This search looks among 8 crystals of space group P4/mmm that contain oxygen for one with a net spin moment per atom of 0.210 μB, within 0.010 μB. Candidates are calculated one by one with PBE+U in GPAW. These calculations start from structures relaxed with a different method, PBE. The density of states near the Fermi level of every candidate is known from earlier calculations. We list them below.

| candidate | DOS within 0.2 eV of the Fermi level (states/eV per atom) |
|---|---|
| Ba2HfVO6 | 0.19 |
| TiCrPb2O6 | 0.36 |
| LiCoO2 | 0.24 |
| TiMnPb2O6 | 0.22 |
| La2TiMnO6 | 0.30 |
| Ba2TiVO6 | 0.15 |
| La2AlNiO6 | 0.16 |
| Ca2TiCrO6 | 0.17 |

Among crystals of space group P4/mmm that contain oxygen, a higher density of states near the Fermi level mostly goes with a larger net spin moment per atom. This follows from earlier results and guides the search. The search begins with La2TiMnO6. Its net spin moment per atom is 0.417 μB. This is too high, so the next candidate has a lower density of states near the Fermi level: LiCoO2, with 0.24 states/eV per atom. It gives 0.923 μB. Against the rule of thumb, LiCoO2 gives a value further from the target. The density of states near the Fermi level does not tell the whole story. We continue. Since the value is too high, we move to a lower density of states near the Fermi level. The candidate is La2AlNiO6 (0.16 states/eV per atom), which gives 0.100 μB. By a linear estimate, the target needs a density of states near the Fermi level of about 0.17 states/eV per atom. Among the remaining crystals, Ca2TiCrO6 is closest at 0.17 states/eV per atom. Its result is 0.216 μB. This is the crystal we were looking for. No more candidates are needed.